### The formation energy of crystals that contain platinum and the selection of a candidate

Among 14 crystals that contain platinum, one was sought whose formation energy came to -0.543 eV/atom, to within 0.080 eV/atom. The candidates were calculated one by one with PBE+U, using VASP. Earlier calculations had already given the volume per atom for every candidate. These values are collected below.

| candidate | volume per atom (Å³) |
|---|---|
| Ba3CrPtO6 (C2/c) | 16.18 |
| EuAl9Pt (P6_3/mmc) | 18.93 |
| CrCuPtF6 (P-31c) | 13.46 |
| Gd3Al2Pt4Ge2 (Cmcm) | 20.45 |
| Eu2In16Pd2Pt5 (Cmmm) | 22.96 |
| NiPt2P2O10 (P2_1/c) | 11.85 |
| Cr2PtO5 (Cmcm) | 12.03 |
| GdMg2Pt9 (P4/mbm) | 17.83 |
| Gd2Al3Pt6 (R-3c) | 18.45 |
| LiCoPtO4 (Imma) | 10.56 |
| CrPtB2O6 (R-3) | 9.62 |
| GdDyPt (Pnma) | 25.73 |
| Pr2NiPtO6 (P2_1/c) | 12.61 |
| Ca3Gd4Pt4Sn13 (P4/m) | 25.64 |

In choosing among the candidates, use was made of earlier results for crystals that contain platinum: those with a larger volume per atom had mostly shown a higher formation energy.

The search began with Gd2Al3Pt6, which gave -1.030 eV/atom. Too low a value led to Eu2In16Pd2Pt5, whose volume per atom of 22.96 Å³ was larger. The calculation gave -0.473 eV/atom. This crystal matched the target, and the search was complete after two runs.